**Which of the crystals of space group P2/m that contain nitrogen has the wanted mean nearest-neighbour distance**

Calculations with PET-OMAD-S in UPET 0.3.1 are used to find which of 14 crystals of space group P2/m that contain nitrogen reaches a mean nearest-neighbour distance of 2.184 Å, within 0.007 Å. We go through the candidates one by one.

The mean atomic mass is already known for every candidate. It is listed below.

```
candidate	mean atomic mass (u)
ScAl2InN4	33.7
TiMo2N3	47.0
LuScIn2N4	63.2
Sc6AlInN8	32.7
Y2AlGaN4	41.3
Y6ScBN8	43.8
InAlN2	42.5
ScAlN2	25.0
La4H3N3	60.1
ScInN2	46.9
ScGaN2	35.7
Nb2PNO	49.4
Sc2AlInN4	36.0
ZrTi7N8	33.6
```

In earlier results for crystals of space group P2/m that contain nitrogen, crystals with a higher mean atomic mass mostly show a larger mean nearest-neighbour distance. The choice of candidate follows this trend.

1. We start the search with ScAl2InN4 and obtain 2.107 Å.
2. The value is below the target. We therefore choose Y6ScBN8, which has a higher mean atomic mass of 43.8 u, and obtain 2.262 Å.
3. A linear estimate from the last two results points to a mean atomic mass of about 38.7 u. Among the remaining crystals, Y2AlGaN4 is closest at 41.3 u, and it yields 2.204 Å.
4. That is too high, so next we pick a crystal with a lower mean atomic mass: Sc2AlInN4, at 36.0 u. It gives 2.175 Å.

No crystal turned up this time. Taken together, the results and the search rule point to a mean atomic mass between 36.0 u and 41.3 u. Yet every candidate still untried lies outside that interval. So the search closes here, and the best result remains that of Sc2AlInN4, with 2.175 Å.